## Films that contain selenium: search by ionisation energy

The goal is to find, among 12 films that contain selenium, one with an ionisation energy of 5.993 eV ± 0.070 eV. Each candidate is calculated with PBE in the unnamed plane-wave code.

The mean nearest-neighbour distance of each candidate is known from earlier calculations:

```
candidate             crystal structure                     film  mean nearest-neighbour distance (Å)
Mg2Hg2SeS3(11-20)                   R3m                   10.5 Å                                2.474
SnPb3Te3Se(110)                  P4/mmm                    6.4 Å                                2.967
MgZnSeS(11-20)                     P3m1                    8.1 Å                                2.383
K6Au6Ge3Te4Se8(010)                   –  10 Å, Te at the surface                                2.657
Cd4SeS3(11-20)                     P3m1                    6.4 Å                                2.521
Mg4TeSe3(11-20)                     R3m                    8.7 Å                                2.567
Sr3Ca3Ti6Se4O14(100)                  –   8 Å, Se at the surface                                2.096
Ti2SeS(100)                        Imm2                    6.7 Å                                2.467
ZnCd2Se2S(100)                    I-4m2                    4.2 Å                                2.447
MgSe(110)                     rock salt                    9.7 Å                                2.657
Cd5Se4S(100)                       Imm2                    6.5 Å                                2.588
PbSe(110)                     rock salt                    8.8 Å                                2.881
```

In earlier results for films that contain selenium, the ionisation energy is mostly lower where the mean nearest-neighbour distance is larger. The search relies on this within these crystals.

First, PbSe(110) is calculated, giving an ionisation energy of 4.710 eV. Too low. The next candidate, Cd4SeS3(11-20), has a smaller mean nearest-neighbour distance of 2.521 Å and gives 6.003 eV. It is the crystal that was looked for, found after two runs.